Using SCAN in VASP, the ionisation energy is calculated for candidates from 10 films with (110) faces in turn until one lies within 0.1 eV of 5.7 eV. The calculations use geometries relaxed earlier with PBE. The following values of the band gap come from earlier calculations on the candidates.

| candidate | crystal structure | film | band gap (eV) |
|---|---|---|---|
| LiBiI4(110) | Imma | 12.5 Å | 2.046 |
| AlN(110) | zinc blende | 7.8 Å | 2.706 |
| Ga5Bi2Sb3(110) | – | 11 Å, Bi at the surface | 0.297 |
| NaBr(110) | rock salt | 4.3 Å | 4.664 |
| RbNaICl(110) | P4mm | 6.5 Å | 4.722 |
| GaSb(110) | – | 11 Å, Sb at the surface | 0.459 |
| PbSe(110) | rock salt | 19.8 Å | 0.481 |
| AlCuS2(110) | I-42d | 9.4 Å | 1.716 |
| HgTe(110) | zinc blende | 9.4 Å | 0.579 |
| Si2N2O(110) | Cmc2_1 | 18.9 Å | 4.192 |

Among films with (110) faces, a larger band gap has mostly gone with a higher ionisation energy in earlier results. The choice of candidates follows this trend.

1. Starting with GaSb(110), the result is 4.6 eV.
2. The value falls short of the target, so the search moves to a larger band gap. LiBiI4(110), at 2.046 eV, gives 6.5 eV.
3. Joining the two most recent results by a straight line indicates a band gap of about 1.378 eV. Among those left, AlCuS2(110) (1.716 eV) lies nearest and gives 5.7 eV.

With this result the target of 5.7 eV is met, and the search stops after three runs.